### Crystals of two elements: selection by effective hole mass

The aim was to find which of 12 crystals of two elements had an effective hole mass of 0.48 mₑ, within 0.07 mₑ. The effective hole mass was calculated with r2SCAN in VASP for one candidate at a time. The atomic positions and cell shapes were taken from an earlier relaxation with PBEsol. Earlier calculations had already provided the band gap for each candidate, as shown below.

```
candidate,structure,band gap (eV)
ZnSe,R3m,1.95
SiO2,P4_12_12,6.21
Ta2S5,Pmmn,0.99
ZnSe,P6_3mc,1.97
Si3Ge7,Imm2,0.71
Si5Sn,Imm2,0.49
TiO2,rutile,2.23
MnTe,Cmc2_1,1.86
Sc2O3,R3m,3.45
Gd2O3,P-3m1,4.15
Si5Sn,C2/m,0.49
HfO2,rutile,4.55
```

Earlier results for crystals of two elements showed that those with a larger band gap mostly had a larger effective hole mass, and this guided the choice of candidates. ZnSe (R3m) was calculated first, and its effective hole mass was found to be 0.30 mₑ. Being too low, the result led to the choice of TiO2, a crystal with a larger band gap of 2.23 eV, which yielded 2.59 mₑ. Being too high, the result led to the choice of ZnSe (P6_3mc), a crystal with a smaller band gap of 1.97 eV, which yielded 0.31 mₑ. The search ended without a match. The results so far, together with the rule that guided the search, placed the band gap of the wanted crystal between 1.97 eV and 2.23 eV, but none of the untried candidates had a band gap in that range. The closest result was that of ZnSe (P6_3mc), at 0.31 mₑ.